# Biaxial strain in the (001) plane required for a target mean nearest-neighbour distance in Ti5S8 (C2/m)

Target: a mean nearest-neighbour distance of 2.4257 Å for Ti5S8 (C2/m), to within 0.0002 Å. Variable: biaxial strain in the (001) plane. Calculations: r2SCAN, VASP. Calculations are available only at -1.2, 0, +1.2 and +2.4 %.

At +1.2 %, the calculation yields 2.4253 Å. The result is too low. The next setting, +2.4 %, was taken on the side indicated by the fact that stretching a crystal usually moves its atoms apart. It gave 2.4263 Å. Between the adjacent settings +1.2 % and +2.4 % the result passes the target 2.4257 Å, but neither value is within the tolerance. The nearest result belongs to +1.2 % and is 2.4253 Å. Interpolating linearly, the target would be reached at about +1.7 %.